**Search among crystals of space group I422 for a crystal with a given formation energy**

To find a formation energy of -0.432 eV/atom within 0.007 eV/atom among 8 crystals of space group I422, candidates are calculated one at a time with PBE in Quantum ESPRESSO. The table lists the volume per atom of each candidate from previous calculations.

| candidate | volume per atom (Å³) |
|---|---|
| HgPtPb4 | 27.0 |
| Ta4NiRu | 16.5 |
| MnAl4Au | 16.4 |
| In4NiAg | 21.0 |
| TiFeSb4 | 21.2 |
| HgPdPb4 | 27.0 |
| Al4CuRh | 15.3 |
| AuRhPb4 | 24.7 |

Previous results for crystals of space group I422 link a larger volume per atom mostly to a higher formation energy, and the choice is based on this. In4NiAg comes first and gives -0.032 eV/atom. Since the result is too high, we turn to a smaller volume per atom and take Al4CuRh (15.3 Å³). It gives -0.432 eV/atom. It is thus the crystal sought, identified after two runs.